# Screening of point defects in crystals that contain nitrogen for a target substitution energy

Which of 12 point defects in crystals that contain nitrogen has a substitution energy of 3.23 eV, within 0.30 eV? The substitution energy is calculated with r2SCAN in VASP, one candidate at a time. Each candidate's change in volume per atom, as found in earlier calculations, appears in the table below.

| candidate | crystal structure | defect | change in volume (%) |
|---|---|---|---|
| HfTi2N3 | I4/mmm | B-doped, cell of 30 atoms | 1.3 |
| AlGa3In4N8 | P3m1 | Pb-doped, cell of 48 atoms | 0.9 |
| GaInAsN | I2_12_12_1 | Al-doped, cell of 32 atoms | -1.8 |
| Zr4CN3 | P2/m | Se-doped, cell of 32 atoms | 4.3 |
| Al2GaInN4 | P-42m | Hg-doped, cell of 32 atoms | 3.1 |
| YSc3InN5 | R3m | Si-doped, cell of 30 atoms | 4.6 |
| HfWCN | P3m1 | F-doped, cell of 36 atoms | 0.8 |
| Zr2HfTi2N5 | Cm | O-doped, cell of 30 atoms | 0.1 |
| Sc5AlN6 | P2/m | C-doped, cell of 24 atoms | 1.0 |
| Al6P5N | P31m | C-doped, cell of 36 atoms | -3.0 |
| Nb3AlCN3 | Pmm2 | B-doped, cell of 32 atoms | 0.9 |
| ZrHf3N4 | P4/mmm | Mo-doped, cell of 32 atoms | -1.0 |

Among point defects in crystals that contain nitrogen, a larger change in volume per atom has mostly gone with a higher substitution energy in earlier results, and the search uses this as a guide.

1. The calculation for C-doped Al6P5N comes first and yields 2.25 eV.
2. The result is too low. A crystal with a larger change in volume per atom follows, Al-doped GaInAsN at -1.8 %, and gives -1.15 eV.
3. The result for Al-doped GaInAsN moved away from the target, against the rule of thumb, so the change in volume per atom is not all that counts. To raise the result, a crystal with a larger change in volume per atom is taken: B-doped HfTi2N3 (1.3 %). Its result is 3.18 eV.

The result lies within the tolerance, so this crystal is the one sought. The search took three runs.